# Screening crystals of space group P6_3mc for a target band gap

This workflow searches 12 crystals of space group P6_3mc for a band gap of 0.363 eV, accepting results within 0.060 eV. Each candidate is calculated in turn with PBE+D3(BJ) in CP2K.

For reference, the table below lists the volume per atom of every candidate, taken from earlier calculations.

```
candidate  volume per atom (Å³)
BiTeCl                    32.38
ZnTe                      28.61
AlGa2As3                  23.02
Ga2InSb3                  31.30
LiCuSb                    17.39
GaS                       21.51
GaInSe2                   27.20
AlGa2N3                   11.25
MgZn2O3                   12.17
AlGa2Sb3                  29.23
SnC                       16.26
ZnHgS2                    22.65
```

The search draws on a trend seen in earlier results for crystals of space group P6_3mc, where a larger volume per atom mostly comes with a smaller band gap.

The search starts with AlGa2Sb3. Its band gap comes out at 0.197 eV. The result lies below the target. We therefore move to a smaller volume per atom and try GaInSe2 (27.20 Å³), which gives 0.367 eV. With this result inside the tolerance, the crystal sought has been found.